The aim is to find, among 10 crystals that contain magnesium, one with a band gap of 3.53 eV, within 0.10 eV. Candidates are calculated one by one with HSE06 in VASP 6.6.1. Structures come from a prior relaxation with PBEsol. The table lists the known mean atomic mass of each candidate.

| candidate | structure | mean atomic mass (u) |
|---|---|---|
| MgTiO3 | P4mm | 24.0 |
| Mg5Cd3S8 | P-4 | 44.7 |
| MgCd2Hg3Se6 | P3m1 | 110.4 |
| Mg6As3P | R-3m | 40.2 |
| Mg3AsP | P-42m | 35.8 |
| MgZnPI | P3m1 | 61.9 |
| CaMg2As2 | P-3m1 | 47.7 |
| Mg4HgSe2S3 | R3m | 55.2 |
| MgMoO4 | I4_1/amd | 30.7 |
| MgCdTeSe | P3m1 | 85.8 |

In earlier results for crystals that contain magnesium, those with a higher mean atomic mass mostly have a smaller band gap. The choice of candidate follows this trend. The search starts with MgCd2Hg3Se6, which gives 0.67 eV. The value falls short of the target, which points to a lower mean atomic mass. MgZnPI, with 61.9 u, gives 1.73 eV. Below the target. Next is MgMoO4, whose mean atomic mass is lower at 30.7 u, giving 5.11 eV. Drawing a straight line through the two latest points gives a mean atomic mass near 45.3 u, so Mg5Cd3S8 (44.7 u) is next. It gives 3.59 eV. This is the crystal the search was looking for.